Task: find the pressure at which Si3N4 (P6_3/m) has a minimum direct gap of 5.295 eV (tolerance 0.010 eV). Method: rSCAN, in Quantum ESPRESSO. The crystal structures were relaxed beforehand with r2SCAN. Only the settings 0, 5, 10 and 15 GPa are available for calculation.

Starting at 0 GPa: 5.214 eV. Since the first run already sat at an end of the range and came out too low, every remaining candidate lies on one side of it. Next: 10 GPa. Result: 5.361 eV. The linear estimate is about 5.5 GPa, and the nearest setting available is 5 GPa. It gives 5.292 eV. The target is 5.295 eV, and this result is within the tolerance. Total: three runs.